**Matching a wanted band gap within a set of crystals that contain sodium**

We look for a band gap of 6.9 eV, within 0.1 eV, among 11 crystals that contain sodium. Each candidate is calculated separately. The method is PBE0, the program VASP 6.6.1. The atomic positions and cells had been relaxed with r2SCAN before these runs.

The mean atomic mass is already known for every candidate. The table lists it.

<table>
<tr><th>candidate</th><th>structure</th><th>mean atomic mass (u)</th></tr>
<tr><td>K2Na2Cl2O</td><td>I4/mmm</td><td>30.15</td></tr>
<tr><td>NaAuH2S2</td><td>Pm</td><td>47.68</td></tr>
<tr><td>Na3CrI6</td><td>P-31c</td><td>88.24</td></tr>
<tr><td>NaPCO</td><td>R3m</td><td>20.49</td></tr>
<tr><td>Na3CrCl6</td><td>P-31c</td><td>33.37</td></tr>
<tr><td>Na3CrBr6</td><td>P-31c</td><td>60.04</td></tr>
<tr><td>K2Na2I2O</td><td>I4/mmm</td><td>56.28</td></tr>
<tr><td>Na4HgAs2</td><td>R-3m</td><td>63.20</td></tr>
<tr><td>Na4HgP2</td><td>R-3m</td><td>50.64</td></tr>
<tr><td>NaIn2AgSe4</td><td>Pc</td><td>84.55</td></tr>
<tr><td>Na3CrF6</td><td>P-31c</td><td>23.50</td></tr>
</table>

Earlier results hold a useful hint for crystals that contain sodium. Those with a higher mean atomic mass tend to have a smaller band gap. So the mean atomic mass guides the search.

1. Our first choice is NaAuH2S2. The calculated band gap is 2.9 eV.
2. This lies below the target. So we move to a lower mean atomic mass. Na3CrF6 has 23.50 u and gives 6.9 eV.

This crystal meets the target of 6.9 eV. The search ends after two runs.